My goal was an ionisation energy of 5.741 eV for CaH2 (Pnma), within 0.007 eV, by adjusting the thickness of a film with (100) faces. I did the calculations in the unnamed plane-wave code at the r2SCAN+D4 level. I can't choose the setting freely. The runs can be done at 5.9, 8.9, 11.8 and 14.8 Å and at no other values.

I started at 11.8 Å and got 5.666 eV. The value was below the target. Since a single run doesn't show the direction, I made a second one at 14.8 Å, which gave 5.647 eV. This made things worse, so I went the other way, to 8.9 Å, and found 5.737 eV. This meets the target of 5.741 eV within the tolerance, and I ended the search after three runs.